The aim is to find the share of Sc replaced by Al at which the lattice parameter c of Sc5GaN6 (C2/m) reaches 5.338 Å, to within 0.020 Å. Calculations with PET-OMAD-S in UPET 0.3.1 are used for this. Calculations are restricted to 0, 20, 60, 80 and 100 %, with no values in between.

First run: 5.094 Å at 80 %.
Too low, but a single run cannot show which way to go. A second run at 20 % gives 5.347 Å.
That is close enough to 5.338 Å, and the search finishes here.